## Search among point defects in crystals that contain aluminium for a crystal with a given substitution energy

Among 13 point defects in crystals that contain aluminium, we look for one with a substitution energy of −1.08 eV within 0.20 eV, calculating candidates one at a time with PBE in VASP 6.6.1.

Earlier calculations give the following values of change in volume per atom for the candidates.

| candidate | crystal structure | defect | change in volume (%) |
|---|---|---|---|
| Al4Cu | I4/mmm | Fe-doped, cell of 25 atoms | −1.146 |
| AlFe2BiO6 | R3 | Sn-doped, cell of 40 atoms | 2.431 |
| Li2VAlO4 | P2/m | Sn-doped, cell of 32 atoms | 4.826 |
| AlGaAg2O4 | P-3m1 | Zn-doped, cell of 32 atoms | 1.505 |
| AlGa2AsP2 | Imm2 | O-doped, cell of 30 atoms | −1.696 |
| Al2AsP | R3m | Ge-doped, cell of 28 atoms | 0.328 |
| AlGaO3 | R3c | Cd-doped, cell of 40 atoms | 2.180 |
| Al3GaAs3P | R3m | Zn-doped, cell of 32 atoms | −0.132 |
| AlCuSn2O6 | R3 | Zn-doped, cell of 40 atoms | 1.347 |
| HfTa2AlC2 | P-6m2 | Sn-doped, cell of 36 atoms | 0.975 |
| Al4CuIr | I422 | Ni-doped, cell of 24 atoms | −1.571 |
| AlCuRu | half-Heusler | Ga-doped, cell of 24 atoms | 0.097 |
| AlGaInSb3 | P3m1 | Zn-doped, +1% biaxial strain in the (0001) plane, cell of 24 atoms | −0.694 |

Since earlier results for point defects in crystals that contain aluminium show that a larger change in volume per atom mostly goes with a higher substitution energy, the choice follows this trend.

Zn-doped AlGaInSb3 comes first and gives 0.33 eV.

Too high. The next candidate has a smaller change in volume per atom: Ni-doped Al4CuIr, at −1.571 %, gives 0.71 eV.

Contrary to the rule of thumb, the result moved away from the target with Ni-doped Al4CuIr. Factors other than the change in volume per atom play a role, and we go on. A smaller change in volume per atom should lower the result, so O-doped AlGa2AsP2 (−1.696 %) is calculated next, giving −1.15 eV.

The search therefore ends here, with this crystal as the one sought.